The question is at which biaxial strain in the (100) plane the density of Ta3VO10 (Pm) reaches 6.617 g/cm³, within 0.010 g/cm³. I answer it with r2SCAN calculations in the unnamed plane-wave code. I can run the calculations at -1.5, -0.75, 0, +0.75 and +1.5 % and at no other settings.

I start at 0 % and get 6.689 g/cm³. The value so far is too high. Since stretching a crystal usually lowers its density, I move to +1.5 %, which gives 6.554 g/cm³. A straight line through the last two results points to about +0.80 %. I run +0.75 %, the closest setting available, and it gives 6.622 g/cm³. That is within the tolerance, and the search stops here.